### Finding the strain along [0001] under uniaxial stress at which Zr4WC5 (R-3m) reaches a target density

Exercise: at which strain along [0001] under uniaxial stress does the density of Zr4WC5 (R-3m) reach 8.09 g/cm³, within 0.01 g/cm³? Calculations with CHGNet 0.3.0 in the chgnet package answer this. The available settings are limited to -1.2, 0, +1.2 and +2.4 %.

Run 1, at 0 %, gives 8.06 g/cm³.

Because stretching a crystal usually lowers its density, a result that is too low calls for −1.2 % next. It gives 8.09 g/cm³. Close enough to 8.09 g/cm³, within the tolerance. Done.